Which of 17 crystals of two elements has a density of 2.5 g/cm³, within 0.3 g/cm³? The candidates were calculated one at a time with PBE in VASP 6.6.1 to answer this. The following table gives the known mean atomic mass of each candidate.

| candidate | mean atomic mass (u) |
|---|---|
| Al2Cu (P6_3/mmc) | 39.17 |
| Be3Se (Cu3Au type) | 26.50 |
| Cd3Te (Cu3Au type) | 116.21 |
| SrO (CsCl type) | 51.81 |
| B3As (P6/mmm) | 26.84 |
| NiGe (P4/mmm) | 65.66 |
| Si4B (I4_1/a) | 24.63 |
| Na3Mo (Im-3m) | 41.23 |
| Si4Ge (R-3m) | 36.99 |
| PtSb (rock salt) | 158.42 |
| MoAs3 (I4/mmm) | 80.18 |
| Mg5Co3 (Pm-3m) | 37.29 |
| Dy3Br (Cu3Au type) | 141.85 |
| HoO3 (Fm-3m) | 53.23 |
| Zr2B3 (P-6m2) | 42.98 |
| BeGe3 (Cu3Au type) | 56.73 |
| Au2Br (I4/mmm) | 157.95 |

Since earlier results for crystals of two elements mostly pair a higher mean atomic mass with a higher density, candidates were chosen with this in mind.

The first candidate is MoAs3, whose density comes out as 7.8 g/cm³.

The value is too high, which points to a crystal with a lower mean atomic mass, and Si4B, whose mean atomic mass is 24.63 u, yields 2.4 g/cm³.

That matches 2.5 g/cm³ within the tolerance, so this crystal is the one being looked for.